I looked for the share of Ga replaced by In at which GaAlN2 (Cm) has a density of 4.97 g/cm³, allowing 0.04 g/cm³ either way, using SevenNet-l3i5+D3(BJ) in SevenNet. Please keep in mind that the runs are restricted to 0, 25, 50, 75 and 100 %.

I began at 100 %, which gave 5.47 g/cm³. With the extreme setting of the first run giving too high a result, every remaining candidate lay on a single side of it. Of these, 50 % was tried next, and the calculation returned 5.15 g/cm³. A linear estimate based on the last two runs gives about 22 %, so I took the nearest available setting, 25 %. It gave 4.95 g/cm³. With this result the target is met within the tolerance, after three runs.

I have collected all of these runs in the following table, in chronological order.

<table>
<tr><th>share replaced (%)</th><th>density (g/cm³)</th></tr>
<tr><td>100</td><td>5.47</td></tr>
<tr><td>50</td><td>5.15</td></tr>
<tr><td>25</td><td>4.95</td></tr>
</table>